## Screening films with (100) faces that contain silicon for a target work function

Which of 10 films with (100) faces that contain silicon has a work function of 4.09 eV? A deviation of up to 0.04 eV is accepted. The work function is computed with r2SCAN+rVV10 in the unnamed plane-wave code, for one crystal after another.

The following table lists the mean nearest-neighbour distance of each candidate. These values come from earlier calculations.

| candidate | crystal structure | film | mean nearest-neighbour distance (Å) |
|---|---|---|---|
| CoNi2Si6(100) | Immm | 7.6 Å | 2.300 |
| NiPdSi2(100) | Pmn2_1 | 6.8 Å | 2.281 |
| CoAuSi2(100) | Pmn2_1 | 5.2 Å | 2.258 |
| CeCo2Si2(100) | I4/mmm | 5.8 Å | 2.367 |
| TiSi(100) | Pnma | 16.3 Å | 2.457 |
| ZrNi2Si2(100) | I4/mmm | 9.3 Å | 2.339 |
| Si2Pb3C(100) | I-4m2 | 6.2 Å | 2.405 |
| ThCoSi3(100) | I4mm | 6.2 Å | 2.392 |
| Hf2TaSi2(100) | P4/mbm | 13.6 Å | 2.570 |
| NiSi(100) | Pnma | 10.2 Å | 2.258 |

For films with (100) faces that contain silicon, earlier results show a trend. Where the mean nearest-neighbour distance is larger, the work function is mostly smaller. The choice of candidates follows this trend.

The first calculation is for CoAuSi2(100). The work function is 4.73 eV. The value exceeds the target. A crystal with a larger mean nearest-neighbour distance is chosen next: CeCo2Si2(100), at 2.367 Å. It gives 4.08 eV. The sought crystal has been found. No further candidates are checked.